We search for the share of Ta replaced by Cr at which the lattice parameter b of Ta2O5 (Pmmn) reaches 12.752 Å within 0.020 Å, using HSE06 calculations in the unnamed plane-wave code. The available settings are limited to 0, 6.25, 12.5 and 25 %.

At 0 %, the first calculation yields 12.983 Å. Because the first run already sits at the end of the available range and its result is too high, the search continues on the one remaining side with 6.25 %, which yields 12.875 Å. From a straight line through the two most recent runs, the target lies at roughly 13.4 %. At 12.5 %, the closest available setting, we find 12.747 Å. At 12.5 %, the value of 12.747 Å lies within the tolerance, so the search stops here after three runs.